Which of 12 crystals that contain barium has a Debye temperature of 214.1 K, within 10.0 K? The Debye temperature is calculated with PET-OMAD-S in UPET 0.3.1, one candidate at a time. The mean atomic mass of each candidate is already known and listed below.

| candidate | structure | mean atomic mass (u) |
|---|---|---|
| Ba2TaGaO6 | P4/mmm | 62.1 |
| BaCaMg4As4 | P2/m | 57.4 |
| BaMgGa3 | I-4m2 | 74.2 |
| BaHI | P4/nmm | 88.4 |
| BaSrAlGa3 | P3m1 | 76.9 |
| BaWO4 | I4_1/a | 64.2 |
| BaZnPdAs2 | C2/m | 91.8 |
| Ba3SrLi4P4 | C2/m | 54.3 |
| Ba3In2O5F2 | I4/mmm | 63.3 |
| BaLiBi | P6_3/mmc | 117.8 |
| Ba2YTaO6 | Fm-3m | 64.1 |
| BaPb3Se4 | Pm-3m | 134.4 |

For crystals that contain barium, earlier results suggest that a higher mean atomic mass usually comes with a lower Debye temperature, so the choice follows that trend.

The first candidate is Ba3SrLi4P4. Its Debye temperature comes out as 320.0 K.

The result is above the target. The next candidate should have a higher mean atomic mass, and BaSrAlGa3 (mean atomic mass 76.9 u) gives 261.0 K.

A straight line through the last two results puts the target at a mean atomic mass of about 94.9 u. Of the remaining candidates, BaZnPdAs2 comes nearest (91.8 u) and gives 216.7 K.

This crystal is the one sought, and the search ends.